### Strain along [11-20] under uniaxial stress as a control on the band gap of BN (P6_3/mmc)

We want the band gap of BN (P6_3/mmc) at 3.413 eV, within 0.006 eV. Calculations with GFN1-xTB in tblite tell us which strain along [11-20] under uniaxial stress achieves this. Here the calculation accepts only a few settings, namely -2, -1, 0, +1 and +2 %.

We start with 0 % and obtain 3.348 eV. The result is below the target. To find the direction, we run at -1 % as well, and obtain 3.378 eV. A linear estimate from the last two runs points to about -2.2 %. We run at -2 %, the closest setting we have, and get 3.415 eV. We are now within the tolerance, so no further run is needed. The search takes three runs in total.